The question is at which strain along [010] under uniaxial stress the density of TaNb2CN2 (Immm) reaches 10.500 g/cm³, within 0.005 g/cm³. I answered it with PBEsol calculations in VASP 6.6.1. The available settings for runs are 0, +0.5, +1 and +1.5 %, and no others.

The first setting is 0 %. The result is 10.536 g/cm³. The value so far is too high. Since stretching a crystal usually lowers its density, the next run was +1 %, which gave 10.463 g/cm³.

The last two runs give a linear estimate of about +0.49 %. The next run is at +0.5 %, the nearest setting, and gives 10.500 g/cm³. The result is within the tolerance. The search is finished after three runs.